Which of 13 crystals of space group C2/m has a formation energy of -0.573 eV/atom, within 0.100 eV/atom? To find out, we calculate the formation energy with r2SCAN in GPAW for one candidate after another. Before the search, we already know the mean atomic mass of each candidate, as listed below.

<table>
<tr><th>candidate</th><th>mean atomic mass (u)</th></tr>
<tr><td>Li2ScBiS4</td><td>49.5</td></tr>
<tr><td>V2CdO6</td><td>34.5</td></tr>
<tr><td>W5Te8</td><td>149.2</td></tr>
<tr><td>TiPt2SnS8</td><td>67.8</td></tr>
<tr><td>HfWO5</td><td>63.2</td></tr>
<tr><td>Pb4Te3S</td><td>155.5</td></tr>
<tr><td>Zn3CoF8</td><td>33.9</td></tr>
<tr><td>Ge6Te3Se2S</td><td>84.0</td></tr>
<tr><td>Al5Ni</td><td>32.3</td></tr>
<tr><td>LaCO</td><td>55.6</td></tr>
<tr><td>HfNb2MoC4</td><td>63.5</td></tr>
<tr><td>SiGe3</td><td>61.5</td></tr>
<tr><td>GaAlSb2</td><td>85.1</td></tr>
</table>

In earlier results for crystals of space group C2/m, the formation energy was mostly higher when the mean atomic mass was higher. The next candidate is chosen with this in mind.

Starting with Ge6Te3Se2S, we obtain -0.058 eV/atom. The value is too high, which points to a lower mean atomic mass. The next choice, HfNb2MoC4 at 63.5 u, yields -0.615 eV/atom. This crystal is the one the search was for. It took two runs to find it.